# Density across crystals of three elements: searching for a target value

We have 14 crystals of three elements and want the one whose density is 17.691 g/cm³, give or take 0.200 g/cm³. Each candidate is calculated separately with r2SCAN+SOC in the unnamed code.

Here are the candidates with their mean atomic mass, which is known beforehand.

| candidate | structure | mean atomic mass (u) |
|---|---|---|
| AlInPt6 | P4/mmm | 164 |
| Li2HfF6 | P-31m | 34 |
| NbSiC2 | R3m | 36 |
| ZnCdO2 | Cm | 52 |
| Ga4SbAs3 | Cm | 78 |
| SiSnP2 | I-42d | 52 |
| WSiC2 | R3m | 59 |
| CuSiP2 | I-42d | 38 |
| LaAlO3 | R-3c | 43 |
| ZnCd5O6 | P31m | 60 |
| TiMoSi4 | F222 | 43 |
| TiTaSi4 | F222 | 57 |
| Zn2CdO3 | Cmc2_1 | 49 |
| GaAlP2 | P3m1 | 40 |

Earlier results for crystals of three elements show that those with a higher mean atomic mass mostly have a higher density. That is a useful guide when choosing the next candidate. First up is SiSnP2, with a density of 3.996 g/cm³. To bring the value up, the next candidate needs a higher mean atomic mass. That is AlInPt6, with 164 u, which gives 17.654 g/cm³. So this crystal is the one, found after two runs.